**The biaxial strain in the (111) plane at which Li2S (antifluorite) reaches a given strain normal to the plane**

To find the biaxial strain in the (111) plane at which Li2S (antifluorite) has a strain normal to the plane of 1.0 % (within 0.1 %), calculations were run with AM05 using ABINIT 10.8.3. The data set contains runs for -2.4, -1.2, +1.2 and +2.4 %, and for no other settings.

The search starts at +1.2 %, where the result is -0.5 %. At this point the value is too low. The search continues on the side given by the fact that a crystal that is stretched in a plane usually gets thinner across it, which leads to -1.2 % and a result of 0.5 %.

From a straight line through the last two points, the target lies at about -2.4 %. The run at -2.4 %, which is closest to that, gives 1.1 %. That lies close enough to the target of 1.0 %, so no further runs are needed.